## Search over the biaxial strain in the (001) plane for a target mean nearest-neighbour distance in BeIBr (Ima2)

We determine the biaxial strain in the (001) plane at which the mean nearest-neighbour distance of BeIBr (Ima2) reaches 2.258 Å within 0.001 Å, using r2SCAN+D3(BJ) calculations in VASP 6.6.1. Calculations are available only at the following settings: -3.6, -2.4, -1.2 and 0 %.

Starting at −2.4 %, the calculation returns 2.261 Å.

The result so far is too high. Given that stretching a crystal usually moves its atoms apart, −3.6 % is chosen next and yields 2.258 Å.

With this result inside the tolerance, the search concludes after two runs.